**Electron affinity of films with (10-10) faces and selection of a candidate**

A crystal with an electron affinity of 2.8 eV, within a tolerance of 0.1 eV, is sought among 11 films with (10-10) faces. Calculations are performed one crystal at a time, with PBEsol in GPAW. These calculations start from structures relaxed with a different method, r2SCAN.

Values of band gap from earlier calculations are given for all candidates in the following table.

| candidate | crystal structure | film | band gap (eV) |
|---|---|---|---|
| HgSe(10-10) | P3_121 | 6.2 Å | 1.1 |
| Cd3TeSe2(10-10) | P6_3mc | 7.6 Å | 1.1 |
| ZnO(10-10) | wurtzite | 5.7 Å | 1.3 |
| CsCdBr3(10-10) | P6_3/mmc | 13.2 Å | 3.0 |
| ZnHgS2(10-10) | P6_3mc | 10.2 Å | 0.7 |
| KBiS2(10-10) | R-3m | 7.2 Å | 0.2 |
| SiC(10-10) | P6_3mc | 5.3 Å, H-capped | 3.2 |
| BN(10-10) | wurtzite | 4.4 Å | 4.4 |
| MgCd5SeS5(10-10) | P31m | 12.4 Å | 1.8 |
| ZnSe(10-10) | wurtzite | 13.8 Å | 1.6 |
| KAlMo2O8(10-10) | P-3m1 | 9.7 Å | 0.5 |

Earlier results for films with (10-10) faces show that those with a larger band gap mostly have a smaller electron affinity. This is used to guide the choice of candidates.

The search begins with Cd3TeSe2(10-10), giving 4.3 eV. To bring the value down, the search moved to a larger band gap: SiC(10-10), with 3.2 eV, gave 1.8 eV. Being below the target, the result points to a smaller band gap. For MgCd5SeS5(10-10) (band gap 1.8 eV), the calculation gave 4.4 eV. A straight line through the last two results put the target at a band gap of about 2.7 eV. Of the remaining candidates, CsCdBr3(10-10) came nearest (3.0 eV) and gave 2.8 eV. With this result inside the tolerance, the search among the crystals was concluded after four runs.